Target: a transverse strain of -0.17 % ± 0.03 % for Ta2GaC (P6_3/mmc). Runs with PET-MAD-S 1.6 in UPET 0.3.1 vary the strain along [0001] under uniaxial stress until the target is met. Runs are possible only at -1, -0.5, +0.5 and +1 %.

At -0.5 %, the first result is 0.17 %. With the value too high, the search turns to +1 %, because a crystal that is stretched in one direction usually shrinks across it. The run gives -0.33 %. A straight line through the last two runs reaches the target near +0.52 %. The nearest available setting is +0.5 %, which gives -0.17 %. The run at +0.5 % gives -0.17 %, close enough to -0.17 %. That ends the search after three runs.